Finding the biaxial strain in the (010) plane that gives Nb2WMoSe8 (Pmm2) a chosen density

At what biaxial strain in the (010) plane does the density of Nb2WMoSe8 (Pmm2) reach 7.289 g/cm³, to within 0.010 g/cm³? We answer this with rev-vdW-DF2 calculations in VASP. Calculations are available only at -1, -0.5, 0, +0.5 and +1 %, so the answer has to be one of these settings.

We begin at 0 % and obtain 7.173 g/cm³.

At present the result is too low. We know that stretching a crystal usually lowers its density, and this points towards -0.5 %. That setting gives 7.238 g/cm³.

From a straight line through the two latest points, the target should lie at roughly -0.89 %. A run at -1 %, the nearest setting to this, yields 7.294 g/cm³.

We have thus reached 7.289 g/cm³ within the tolerance, and the search finishes here.